Among 14 crystals that contain oxygen, the aim is to find one whose volume per atom is 20.0 Å³, within 0.3 Å³. Each candidate is calculated in turn with r2SCAN+D3(BJ) using the unnamed code. The mean atomic mass of each candidate is already known and is listed below:

| candidate | structure | mean atomic mass (u) |
|---|---|---|
| LaAl2BiO6 | P4_2/mcm | 49.78 |
| LaTi2AgO6 | P4/mmm | 43.85 |
| MgSn2O3 | Cmme | 51.62 |
| ZnH2O2 | P-3m1 | 19.88 |
| ScTaO4 | C2/c | 48.32 |
| TaVO5 | P-1 | 44.56 |
| TiZn2SnO6 | R3 | 39.33 |
| Sr3ZrRuO7 | I4mm | 47.26 |
| ScAgO2 | R-3m | 46.21 |
| MgSnO2 | P2_1/m | 43.75 |
| Sc2TaVO8 | I-4 | 37.48 |
| ZnHgSn2O4 | P4/nmm | 70.92 |
| Y2O3 | Ia-3 | 45.16 |
| SrO | P6_3/mmc | 51.81 |

For crystals that contain oxygen, earlier results suggest that the volume per atom is mostly larger where the mean atomic mass is higher. The choice of candidates follows this trend.

The calculation for MgSn2O3, the first candidate, gives 17.3 Å³. The value falls short of the target. Next is SrO, which has a higher mean atomic mass (51.81 u), and it gives 20.1 Å³. This is the crystal the search was looking for, found after two runs.